We look for the biaxial strain in the (0001) plane at which CrMoN2 (P3m1) has a mean nearest-neighbour distance of 2.0746 Å (to within 0.0005 Å), using PET-OMat-S in UPET. Runs can be performed at -1.5, -1, -0.5 and 0 %, but not at any intermediate setting.

At 0 %, the first result is 2.0850 Å. Given that stretching a crystal usually moves its atoms apart, we step from a result that is too high to −1 %. There we find 2.0778 Å. The last two runs suggest, on a straight line, a setting of about −1.44 %. We use −1.5 % and get 2.0744 Å. This matches the target of 2.0746 Å within the tolerance, so the search ends.